Looking for the biaxial strain in the (001) plane that gives GaP (zinc blende) the wanted Young's modulus

Task: tune the biaxial strain in the (001) plane until GaP (zinc blende) has a Young's modulus of 135.5 GPa, within 0.5 GPa. All runs are PBEsol in Quantum ESPRESSO 7.5. The available settings are limited to -2.4, -1.2, 0, +1.2 and +2.4 %, and the answer must be sought among these.

Starting point 0 %, result 131.7 GPa. Below target. A second run at +2.4 % should show the direction. It gives 125.9 GPa.

From a straight line through the two latest results, the target should be near −1.6 %. At −1.2 %, the closest option, the result is 133.9 GPa. Going by a linear estimate, about −1.9 %. The nearest setting is −2.4 %, giving 135.4 GPa. Close enough to 135.5 GPa, so we're done.